Sought: the pressure at which Sn2TeS (P4/mmm) has a mean nearest-neighbour distance of 3.0328 Å, within 0.0020 Å. Calculations with PBE in the unnamed plane-wave code. Only the settings 0, 0.5, 1 and 2 GPa are available for runs.

Starting at 0 GPa, the result is 3.0752 Å.

The result is too high, and pressure usually brings the atoms closer together. The search therefore continues with 0.5 GPa, giving 3.0645 Å.

By a straight line through the last two runs, the target lies at about 1.98 GPa. Run at 2 GPa, the nearest available: 3.0320 Å.

That matches 3.0328 Å within tolerance, and the search stops here, after three runs.